### The band gap of crystals of space group Cmc2_1 and the search for a target value

The aim is to find which of 9 crystals of space group Cmc2_1 has a band gap of 0.55 eV, within 0.10 eV. The band gap is calculated for one candidate at a time with r2SCAN+D3(BJ) in the unnamed code.

The volume per atom of each candidate is known from earlier calculations and is listed in the table below.

```
candidate  volume per atom (Å³)
AsNF2                     14.86
PNF2                      13.42
Ga2InN3                   12.50
K2Se3                     29.79
GaInS3                    22.26
In2Se3                    27.26
In2Te3                    34.03
AlGaO3                     9.80
GaInO3                    12.32
```

Among crystals of space group Cmc2_1, a larger volume per atom has mostly come with a smaller band gap in earlier results. The search used this to decide which candidate to try.

The first calculation, for AsNF2, gives 3.82 eV.

Because this is too high, we move to a larger volume per atom and calculate K2Se3, whose volume per atom is 29.79 Å³. This gives 0.95 eV.

A linear estimate from the last two results points to a volume per atom of about 31.87 Å³. The closest remaining candidate is In2Te3, with 34.03 Å³, which gives 0.49 eV.

The result matches the target of 0.55 eV within the tolerance, so this crystal is the one sought.